# The lattice parameter c of Sb2Te2S (R3m) and the pressure needed to reach a given value

The question for Sb2Te2S (R3m) is this: at which pressure does its lattice parameter c come to 27.495 Å, within 0.060 Å? Calculations with PBE+D3(BJ) in the unnamed code will tell us. We should keep in mind that runs are possible only at 0, 1.5, 3 and 6 GPa.

At 0 GPa, the first calculation gives a value of 28.687 Å.

So far the result is too high. Physics tells us that pressure usually shortens the lattice parameters, and following that hint we move to 1.5 GPa, where the value comes out at 28.235 Å.

A straight line through the last two runs reaches the target at about 4.0 GPa. The nearest available setting is 3 GPa, which gives 27.931 Å.

The straight line through the two most recent runs crosses the target at about 5.2 GPa. Taking the closest available setting, 6 GPa, we find 27.516 Å.

This meets the target of 27.495 Å within the tolerance, which brings the search to an end.

The following table brings together the runs from the preceding discussion, arranged in the order in which they were done.

```
pressure (GPa),c (Å)
0,28.687
1.5,28.235
3,27.931
6,27.516
```